We want to find the biaxial strain in the (001) plane at which SrZnPt (Ima2) has a strain normal to the plane of -0.683 %, to within 0.100 %. The calculations use PBE in VASP 6.6.1. Calculations can be done at -1.6, -0.8, +0.8 and +1.6 % and at no other settings.

At -0.8 %, the first result is 0.726 %. We are too high at the moment. Recall that a crystal that is stretched in a plane usually gets thinner across it. Following that, we try +1.6 % next, which gives -1.345 %. A linear estimate from the last two points puts the target near +0.83 %, so we run at +0.8 %, the closest setting, and get -0.685 %. This lands close enough to -0.683 %, and we stop.